# Finding the strain along [001] under uniaxial stress that gives B2PN (P-4m2) a chosen uniaxial stress

The question is this. At what strain along [001] under uniaxial stress does the uniaxial stress of B2PN (P-4m2) reach 3.12 GPa, within 0.40 GPa? We answer it with GFN1-xTB calculations in tblite. Bear in mind that the runs are limited to -1, -0.5, +0.5 and +1 %.

Run one, at −1 %, returns −3.88 GPa. The current value is too low. It is known that more stretching needs more tensile stress. This points towards +0.5 %, which gives 1.96 GPa. A linear estimate from the last two points puts the target near +0.80 %. We run at +1 %, the closest setting on offer, and get 3.92 GPa. No setting meets the target. The settings +0.5 % and +1 % are neighbours, and 3.12 GPa falls between their results. Both miss the tolerance. The nearer is +1 %, with 3.92 GPa. Linear interpolation puts the target at roughly +0.80 %.

The following table gathers the runs just described. The order is that in which they were made.

| strain (%) | uniaxial stress (GPa) |
|---|---|
| −1 | −3.88 |
| 0.5 | 1.96 |
| 1 | 3.92 |